I want the pressure that brings the lattice parameter c of Cu3Ag3SnSb (Pmm2) to 5.00 Å, within 0.01 Å, and I find it through PBEsol calculations in GPAW. In this workflow I am limited to the settings 0, 4, 8 and 16 GPa.

The first run, at 16 GPa, gives 4.84 Å. The value so far is too low. Since pressure usually shortens the lattice parameters, I moved to 4 GPa, which gave 5.00 Å. That is within the tolerance, so the search stops here.